For CrSb (NiAs type), we look for the pressure that brings the density to 8.7 g/cm³, within 0.1 g/cm³. Each run uses LDA in VASP. Here the calculations cover 0, 5, 10 and 15 GPa and no other settings.

We begin with 0 GPa, which gives 7.8 g/cm³. Right now we are too low. Here the physics helps: pressure raises the density. That points us to 5 GPa, which gives 8.1 g/cm³. Fitting a straight line to the last two results, we land at roughly 15.0 GPa. The closest setting is 15 GPa, and there we get 8.7 g/cm³. Close enough: the result sits within the tolerance, so the search ends here.